# Choosing one of the crystals that contain lead by its degree of spin polarisation near the Fermi level

In this part I wanted to find out which of 11 crystals that contain lead has a degree of spin polarisation near the Fermi level of 30.5 %, within 2.0 %. I calculated the degree of spin polarisation near the Fermi level for one candidate at a time with r2SCAN in VASP. For the geometry of each crystal I used structures relaxed earlier with PBEsol.

Before calculating anything, I listed the known mean atomic mass of every candidate.

| candidate | mean atomic mass (u) |
|---|---|
| FeSnPb (Ima2) | 127.25 |
| ZrRuSnPbO6 (Imm2) | 61.42 |
| VPb3 (Pm-3n) | 168.14 |
| Fe2RuPb (Heusler) | 104.99 |
| MgFePb2O4 (Pmmm) | 69.82 |
| FeSiPb (Ima2) | 97.04 |
| LaRu3Pb2 (P6/mmm) | 142.75 |
| MnFePb4 (I422) | 156.60 |
| FePb2 (rutile) | 156.75 |
| Mn4PbTe4Se (R3m) | 101.63 |
| MnFePb2O6 (P4/mmm) | 62.12 |

Among crystals that contain lead, a higher mean atomic mass mostly goes with a lower degree of spin polarisation near the Fermi level, according to earlier results. This helped me decide which candidate to try. The search started with ZrRuSnPbO6, whose degree of spin polarisation near the Fermi level turned out to be 100.0 %. Since the result was above the target, I moved to a higher mean atomic mass and tried MnFePb4 (156.60 u), which gave 23.1 %. Using the last two results for a linear estimate, I expected the target at a mean atomic mass of about 147.44 u. Among the remaining crystals, LaRu3Pb2 with 142.75 u was the nearest, and its result was 31.5 %. That meets the target of 30.5 % within the tolerance, so this is the crystal I wanted, found after three runs.